# Maximum zone-centre phonon frequency without LO shift across crystals of three elements: finding a suitable candidate

This search covers 8 crystals of three elements. The goal is a maximum zone-centre phonon frequency without LO shift of 341.5 cm⁻¹ within 20.0 cm⁻¹, and candidates are calculated one after another using rev-vdW-DF2 in VASP 6.6.1.

For each candidate we already have the volume per atom from previous calculations, as listed here:

<table>
<tr><th>candidate</th><th>volume per atom (Å³)</th></tr>
<tr><td>HfTiS4 (P3m1)</td><td>20.8</td></tr>
<tr><td>GePbBr6 (P312)</td><td>34.5</td></tr>
<tr><td>MgGeO3 (P4mm)</td><td>11.4</td></tr>
<tr><td>ScB2N3 (R-3c)</td><td>10.0</td></tr>
<tr><td>GaInS2 (Cm)</td><td>22.2</td></tr>
<tr><td>In2TeSe (P-6m2)</td><td>33.2</td></tr>
<tr><td>NaMg2As2 (R-3m)</td><td>23.4</td></tr>
<tr><td>CdPb2I6 (P3m1)</td><td>40.0</td></tr>
</table>

In earlier results for crystals of three elements, candidates with a larger volume per atom mostly showed a lower maximum zone-centre phonon frequency without LO shift. That trend guides the selection here.

Run 1: GePbBr6, giving 205.1 cm⁻¹. To bring the value up toward the target, we try a smaller volume per atom. In2TeSe, at 33.2 Å³, gives 204.1 cm⁻¹. In2TeSe did not follow the rule of thumb and moved the result away from the target. We continue, keeping in mind that volume per atom is not the whole story. Since the value is too low, the next choice is NaMg2As2, whose volume per atom of 23.4 Å³ is smaller. It yields 298.0 cm⁻¹. A straight line through the last two results suggests a volume per atom near 18.9 Å³. HfTiS4, at 20.8 Å³, is the nearest remaining candidate and yields 347.0 cm⁻¹. This crystal falls within the tolerance of the target, so the search ends with it.